**Search for a target formation energy among crystals of space group F-43m that contain fluorine**

This section identifies which of 9 crystals of space group F-43m that contain fluorine has a formation energy of −2.92 eV/atom, within 0.02 eV/atom. The formation energy is calculated for one candidate at a time with PBEsol in ABINIT. For each candidate, the mean atomic mass is available in advance:

| candidate | mean atomic mass (u) |
|---|---|
| KLiVF6 | 23 |
| CsNaGeF6 | 38 |
| KVAgF6 | 35 |
| KNaGeF6 | 28 |
| NaTlGeF6 | 46 |
| KNaVF6 | 25 |
| NaInGeF6 | 36 |
| RbKVF6 | 32 |
| RbKCrF6 | 32 |

In earlier work on crystals of space group F-43m that contain fluorine, crystals with a higher mean atomic mass were mostly found to have a higher formation energy. The search uses this tendency to select candidates.

The search begins with KNaGeF6, whose formation energy comes out as −2.72 eV/atom. A result above the target calls for a crystal with a lower mean atomic mass. The next candidate, KLiVF6 (23 u), gives −2.91 eV/atom. With its result inside the tolerance, this crystal is the one sought, and no further candidates are examined.